Here are 14 crystals that contain tin. We want one whose minimum direct gap comes to 3.3 eV, within 0.1 eV. Candidates are calculated one after another with HSE06 in VASP. The geometries used here were relaxed in advance with r2SCAN. Before any calculation, the mean atomic mass of every candidate is at hand:

<table>
<tr><th>candidate</th><th>mean atomic mass (u)</th></tr>
<tr><td>Si2GeSnO8 (Pm)</td><td>31.3</td></tr>
<tr><td>Ge4SnTe2S3 (R3m)</td><td>76.1</td></tr>
<tr><td>SnO2 (rutile)</td><td>50.2</td></tr>
<tr><td>HfTiSn2O6 (Fm-3m)</td><td>56.0</td></tr>
<tr><td>MgSnP2 (R3m)</td><td>51.2</td></tr>
<tr><td>Si4SnC5 (P3m1)</td><td>29.1</td></tr>
<tr><td>Si3Sn (R3m)</td><td>50.7</td></tr>
<tr><td>CdSnP2 (P-4m2)</td><td>73.3</td></tr>
<tr><td>Sn2AsP (R3m)</td><td>85.8</td></tr>
<tr><td>TiSn3S8 (R-3m)</td><td>55.0</td></tr>
<tr><td>ScTaSn2O6 (Fm-3m)</td><td>55.9</td></tr>
<tr><td>MgSnPbTe3 (P3m1)</td><td>122.2</td></tr>
<tr><td>HfPtSn2Se8 (C2/m)</td><td>103.6</td></tr>
<tr><td>CaSn2PbO6 (Fm-3m)</td><td>58.1</td></tr>
</table>

For crystals that contain tin, the mean atomic mass and the minimum direct gap tend to move in opposite directions. Earlier results show that a higher mean atomic mass mostly means a smaller minimum direct gap. The search follows that hint.

The first calculation is for CdSnP2. It yields 0.8 eV. The result is too low. The next pick is Si4SnC5, with a lower mean atomic mass of 29.1 u. It returns 3.3 eV. This crystal is the one the search was looking for.